For Si5GeC6 (P31m), we look for the biaxial strain in the (10-10) plane giving a volume per atom of 10.89 Å³, accepting results within 0.02 Å³. The calculations use PBE in VASP 6.6.1. Calculations can be carried out only at -0.5, 0, +0.5 and +1 %, so any answer is restricted to these settings.

The search begins with a run at 0 %. The result is 10.77 Å³. Because stretching a crystal usually gives it more volume and the current value is too low, the workflow selects +0.5 % as the next setting. It returns 10.86 Å³. The change was in the right direction but too small, so we go further, to +1 %, which yields 10.95 Å³. The search ends without a match. Settings +0.5 % and +1 % are adjacent and bracket 10.89 Å³, yet both results fall outside the tolerance. Of the two, +0.5 % comes closest with 10.86 Å³, and linear interpolation places the target at roughly +0.67 %.